At what biaxial strain in the (10-10) plane does the mean nearest-neighbour distance of TaGe2 (P6_222) come to 2.58 Å, within 0.01 Å? Calculations with PBE in GPAW 26.7.0 will settle this. We should keep in mind that runs can only be made at the following settings: -4.5, -3, -1.5 and 0 %.

At 0 %, the starting point, the result is 2.68 Å. The value so far is too high. Since stretching a crystal usually moves its atoms apart, the next setting should lie on the side this indicates, and so we take -1.5 %, which gives 2.65 Å. A linear estimate from the last two runs puts the target at roughly -5.0 %. The nearest setting is -4.5 %, which gives 2.58 Å. That lies within the tolerance of the target, so the search ends here.

For reference, all of these runs are collected here in the order they were carried out.

```
strain (%)  mean nearest-neighbour distance (Å)
0                                          2.68
-1.5                                       2.65
-4.5                                       2.58
```